## Effect of pressure on the mean nearest-neighbour distance of TiCoNiSi6 (P3m1)

The question is which pressure brings the mean nearest-neighbour distance of TiCoNiSi6 (P3m1) to 2.291 Å, within 0.002 Å. It is answered with PET-MAD-S 1.6 in UPET. The data set covers 0, 2.5, 5 and 7.5 GPa and no other settings.

The search begins at 2.5 GPa, with a result of 2.302 Å. The current value is too high. The next setting is 7.5 GPa, because pressure usually brings the atoms closer together. The result is 2.283 Å. The last two runs give a linear estimate of about 5.4 GPa. The next run is at 5 GPa, the nearest available setting. It gives 2.292 Å. The result is within the tolerance, so no further run is needed.